# Finding a suitable elastic constant C11 among crystals of space group R-3m

Among 14 crystals of space group R-3m, the aim was to find one with an elastic constant C11 of 149 GPa, within 10 GPa. Each candidate was calculated separately with PET-OMat-S in UPET 0.3.1. Earlier calculations had given the volume per atom for each candidate, as shown in the following table.

| candidate | volume per atom (Å³) |
|---|---|
| Nb2W3Mo3 | 16.5 |
| Cu6Au | 13.0 |
| Pb5TeS4 | 28.6 |
| LiBiS2 | 21.7 |
| Li4InAuGe2 | 16.2 |
| Hf3Sn3N8 | 13.5 |
| ZrSi3Ge2N8 | 10.0 |
| Mg3Zn2O5 | 9.9 |
| Sc2BiP | 22.6 |
| ZrHf3N4 | 11.8 |
| CoNi6Pt | 11.6 |
| HgPb3Te4 | 33.8 |
| Ce2AsN | 20.7 |
| AlInAu2O4 | 13.3 |

Earlier results for crystals of space group R-3m showed that those with a larger volume per atom mostly had a lower elastic constant C11, and this was used to guide the choice of candidates. The first calculation was for AlInAu2O4, and the result was 178 GPa. Since the result was above the target, I moved to a larger volume per atom and took Hf3Sn3N8 (13.5 Å³). This gave 298 GPa. The result for Hf3Sn3N8 did not follow the rule of thumb and moved away from the target. Other factors besides the volume per atom must have played a part, and the search went on. To bring the value down, a candidate with a larger volume per atom was needed. The choice was Ce2AsN, at 20.7 Å³, and its result was 149 GPa. The result was within the tolerance, so this crystal was the one looked for.